# The biaxial strain in the (001) plane that gives Zr2N (rutile) a chosen mean nearest-neighbour distance

At what biaxial strain in the (001) plane does the mean nearest-neighbour distance of Zr2N (rutile) come to 2.192 Å, within a tolerance of 0.005 Å? Calculations with PET-OMat-S in UPET are used to find out. For this question the available runs cover -4.5, -3, -1.5 and 0 % only.

The first run, at 0 %, gives 2.270 Å. Given that stretching a crystal usually moves its atoms apart, a result that is too high calls for a move toward -3 %. The run there gives 2.194 Å. This meets the target of 2.192 Å within the tolerance, and the search is complete.